**Finding the pressure at which B3AsP2 (Pmm2) reaches a target mean nearest-neighbour distance**

In this protocol the pressure is varied until the mean nearest-neighbour distance of B3AsP2 (Pmm2), calculated with GFN1-xTB in tblite, matches 1.9605 Å within 0.0030 Å. Within the present set of calculations, the setting can take only the values 0, 4, 8 and 16 GPa, and values in between are not accessible.

Starting at 16 GPa, we obtain 1.9360 Å. As the current result is too low and pressure usually brings the atoms closer together, the search continues on the side this indicates, with 4 GPa. That run gives 1.9748 Å.

A straight line through the last two runs reaches the target at about 8.4 GPa. The nearest available setting is 8 GPa, and there the calculation gives 1.9606 Å. Since this falls inside the tolerance, the search ends, after three runs in total.